Candidates from crystals that contain cadmium with a prescribed effective hole mass

The aim of this search is to identify, among 9 crystals that contain cadmium, one whose effective hole mass equals 2.2 mₑ to within 0.1 mₑ. Each candidate was calculated individually with VASP 6.6.1 at the MS2 level. Structural relaxation had been carried out with r2SCAN before the present calculations.

Each candidate's band gap is already known from earlier calculations, and the values are tabulated as follows.

```
candidate     structure  band gap (eV)
Cd6SeS5              Cm           1.34
ZnCd6Te6Se           Cm           0.91
Cd12TeSeS10          P1           1.09
MgCd6Te6Se           Cm           1.09
K4CdP2             R-3m           1.16
Cd6Te4SeS          C222           0.82
Cd6HgTe6Se           Cm           0.59
MgAl2Ga2CdO8       Imm2           3.05
Mg5Cd2Se7          Immm           0.69
```

The choice of the next candidate draws on earlier results for crystals that contain cadmium, in which a larger band gap was mostly accompanied by a larger effective hole mass.

1. The calculation for Cd6Te4SeS, the first candidate, gives 0.2 mₑ.
2. Since the result is too low, a candidate with a larger band gap was selected, namely MgAl2Ga2CdO8 (3.05 eV), which gives 2.2 mₑ.

The search thus ends with this crystal, whose value agrees with the target of 2.2 mₑ within the tolerance.